Here we search 14 crystals that contain calcium for a mean nearest-neighbour distance of 2.0551 Å within 0.0400 Å. We run PBEsol calculations in Quantum ESPRESSO, one candidate after the other.

The table below lists the mean atomic mass of each candidate, which is already known.

```
candidate	structure	mean atomic mass (u)
SrCa6Sn	P4/mmm	56
CaB6	Pm-3m	15
CaH12I2O6	P321	19
CaS	rock salt	36
Ca2AsBr	P3m1	59
Ca6Ti2ZnCoO12	R32	30
Ca2SiO4	Pnma	25
CaAlAs	P3m1	47
CaLiF3	cubic perovskite	21
Ca4Zr3HfTe12	P-1	107
Ca2MgS3	Immm	33
CaYPS	P4/mmm	48
CaHfSnPbO6	F-43m	64
CaMg3CdO5	Imm2	31
```

Among crystals that contain calcium, a higher mean atomic mass has mostly gone with a larger mean nearest-neighbour distance in earlier results. This tells us where to look first.

The first candidate is CaAlAs, and its mean nearest-neighbour distance comes out as 2.6757 Å. Since we are above the target, we move to a lower mean atomic mass. The candidate is CaLiF3 (21 u), and it gives 2.0000 Å. A linear estimate from the last two results points to a mean atomic mass near 23 u. The closest remaining candidate is Ca2SiO4 (25 u), which gives 1.8305 Å. This is a reminder that mean atomic mass is only a guide. The result for Ca2SiO4 went the wrong way, and the search goes on. To bring the result up, we pick a crystal with a higher mean atomic mass, namely CaS at 36 u. The calculation gives 2.8158 Å. Drawing a straight line through the two latest results, we expect the target at a mean atomic mass of about 28 u. We take Ca6Ti2ZnCoO12, at 30 u, and obtain 2.0642 Å. This crystal is the one we were looking for, since its result lies within the tolerance of the target.